## How to pick, from crystals that contain gold, a crystal with a given elastic constant C44

In this example we have 10 crystals that contain gold and want to find one whose elastic constant C44 is 8.9 GPa, within 2.0 GPa. The elastic constant C44 is calculated for one candidate at a time, using PET-MAD-S 1.6 in UPET 0.3.1. The table below lists the volume per atom of all candidates, taken from calculations done earlier.

```json
[
  {"candidate": "Cu2AuAsTe4 (P-42m)", "volume per atom (Å³)": 28.19},
  {"candidate": "BeAu (P2_13)", "volume per atom (Å³)": 12.98},
  {"candidate": "LuAuPF (R3m)", "volume per atom (Å³)": 16.36},
  {"candidate": "ZrAuPb2 (P4/nmm)", "volume per atom (Å³)": 23.67},
  {"candidate": "In4Au3P7 (R3m)", "volume per atom (Å³)": 23.52},
  {"candidate": "NaAu2 (cubic Laves)", "volume per atom (Å³)": 20.30},
  {"candidate": "InCu2Au (P-3m1)", "volume per atom (Å³)": 16.15},
  {"candidate": "GaCuAu2 (Heusler)", "volume per atom (Å³)": 15.20},
  {"candidate": "Cu2AuAsSe4 (P-42m)", "volume per atom (Å³)": 22.87},
  {"candidate": "Cs2AuPCl6 (P4/mmm)", "volume per atom (Å³)": 27.80}
]
```

Earlier work on crystals that contain gold shows a trend that helps here, since a larger volume per atom tends to come with a lower elastic constant C44. Following this trend, we can pick the next candidate more sensibly. For ZrAuPb2, the first candidate, the result is 17.4 GPa. This is too high, so we next try a crystal with a larger volume per atom: Cs2AuPCl6, whose volume per atom is 27.80 Å³. It gives 11.0 GPa. To bring the value down toward the target, we pick a crystal with a larger volume per atom, namely Cu2AuAsTe4 with 28.19 Å³. It yields 10.2 GPa. That is close enough to 8.9 GPa, which makes this crystal the one we wanted. We needed three runs to find it.